The question here is at which biaxial strain in the (001) plane the mean nearest-neighbour distance of InCoCuSb (Pmn2_1) reaches 2.567 Å, within 0.002 Å. Calculations with PBE in the unnamed plane-wave code are used to answer it. Runs are possible at -1.2, 0, +1.2 and +2.4 % and at no other setting.

At +2.4 %, the first calculation gives 2.581 Å.

The value so far is too high. Since stretching a crystal usually moves its atoms apart, the next run moves to +1.2 %, which gives 2.566 Å.

The value falls within the tolerance of the target, which completes the search in two runs.